**Finding the pressure at which ZnGa4CdO8 (F-43m) reaches a wanted minimum direct gap**

Using GPAW with LDA, we search for the pressure at which the minimum direct gap of ZnGa4CdO8 (F-43m) equals 2.217 eV, allowing 0.030 eV. All structures had been relaxed with PBEsol before these calculations. Runs can be performed at 0, 5, 10 and 20 GPa, but not at any intermediate setting.

The first calculation, at 20 GPa, yields 2.545 eV. A value that is too high at an end setting leaves only one direction open. Moving that way, we try 10 GPa next and find 2.296 eV. A straight line through the last two runs reaches the target at about 6.8 GPa. The nearest available setting, 5 GPa, gives 2.155 eV. No available setting meets the tolerance. The neighbours 5 GPa and 10 GPa bracket the target of 2.217 eV, and 5 GPa comes closest at 2.155 eV. Linear interpolation puts the target near 7.2 GPa.